Problem: from 10 crystals of space group P3m1, find a crystal with an elastic constant C13 of 120.43 GPa (tolerance 4.00 GPa). The elastic constant C13 is computed with PBEsol in VASP 6.6.1 for one candidate at a time. For each candidate, the table lists the volume per atom obtained in earlier calculations.

```
candidate  volume per atom (Å³)
Al2BAsP2                  18.22
AlB2As3                   16.41
HfTiCN                    10.77
GaInBi2                   34.76
BaTiTe3                   32.37
CaMg2BiP                  25.11
Si2Sn                     24.52
Zn4Se3S                   21.62
HfCdN2                    13.40
TiTaMoP3                  14.81
```

For crystals of space group P3m1, earlier results suggest that a larger volume per atom usually comes with a lower elastic constant C13, so the choice follows that trend. The calculation for HfCdN2, the first candidate, gives an elastic constant C13 of 103.61 GPa. A candidate with a smaller volume per atom should bring the value up. The next one is HfTiCN, whose volume per atom is 10.77 Å³, and it gives 119.44 GPa. This matches the target of 120.43 GPa within the tolerance. The crystal sought has been found.